For CdAg (CsCl type), the pressure giving a mean nearest-neighbour distance of 2.8482 Å within 0.0030 Å is located with PET-OMAD-S calculations in UPET 0.3.1. The accessible settings are limited to 0, 1.5, 3 and 6 GPa.

We start at 6 GPa, which gives 2.8110 Å. 3 GPa is chosen next because the value is too low and pressure usually brings the atoms closer together. It gives 2.8358 Å.

From a straight line through the last two results, the target lies at about 1.5 GPa. We run at 1.5 GPa, the nearest setting available, and obtain 2.8497 Å. This lies within tolerance, so the search stops after three runs.